We search for the biaxial strain in the (001) plane that brings the orbital moment of the most magnetic element of CoPt7 (Fm-3m) to 0.036 μB, within 0.001 μB, using PBEsol calculations in VASP 6.6.1. Only the settings -2, -1, 0, +1 and +2 % are accessible to the calculations.

Starting at 0 %, the result is 0.029 μB. This lies below the target. To find the direction, a second run is made at -1 %, which gives 0.024 μB.

The last two runs, joined by a straight line, point to about +1.4 %. The nearest setting, +1 %, gives 0.036 μB. This lies within the tolerance, and the search is complete.

The table lists every run above in the order carried out.

| strain (%) | orbital moment of the most magnetic element (μB) |
|---|---|
| 0 | 0.029 |
| -1 | 0.024 |
| 1 | 0.036 |